The aim is to find, among 11 crystals of two elements, one whose minimum direct gap comes to 5.9 eV, within 0.2 eV. I ran r2SCAN+D3(BJ) in the unnamed plane-wave code for one candidate at a time. From earlier calculations I already have the mean nearest-neighbour distance of every candidate. They are listed here:

```
candidate    structure  mean nearest-neighbour distance (Å)
ZnS             P6_3mc                                 2.32
MoS2          P6_3/mmc                                 2.40
CO2               R-3c                                 1.16
SnS2         CdI2 type                                 2.57
InP        zinc blende                                 2.55
ZrS2         CdI2 type                                 2.56
MgO          rock salt                                 2.09
InAs       zinc blende                                 2.63
GaSe            P6_3mc                                 2.44
La2O3            P-3m1                                 2.43
HfSe2        CdI2 type                                 2.67
```

Among crystals of two elements, the earlier calculations mostly pair a larger mean nearest-neighbour distance with a smaller minimum direct gap. I applied this rule only to crystals of two elements when choosing the next candidate.

I started with InP, whose minimum direct gap came out as 1.1 eV. The result was below the target, so the next run was CO2, with its smaller mean nearest-neighbour distance of 1.16 Å. It gave 7.4 eV. Since the result was too high, the next candidate needed a larger mean nearest-neighbour distance. I chose MgO, with 2.09 Å, and got 5.8 eV. The value is close enough to 5.9 eV, so this crystal is the one I wanted, found after three runs.